**Tuning the minimum direct gap of WMoSe4 (P-6m2) through the biaxial strain in the (0001) plane**

We search for the biaxial strain in the (0001) plane that gives WMoSe4 (P-6m2) a minimum direct gap of 1.423 eV within 0.020 eV. The minimum direct gap is calculated with vdW-DF in SIESTA 5.4.2. Structure relaxation had been done separately with PBE+D3(BJ). Only the settings -1.6, -0.8, 0, +0.8 and +1.6 % are available for calculation.

A first calculation at 0 % gives 1.339 eV.
The value lies too low. To find which way to go, the next run is at +1.6 %, and it gives 1.191 eV.
The last two runs, joined by a straight line, point to about -0.91 %. The closest available setting, -0.8 %, gives 1.419 eV.
This result matches the target of 1.423 eV within the tolerance. The search ends here, after three runs.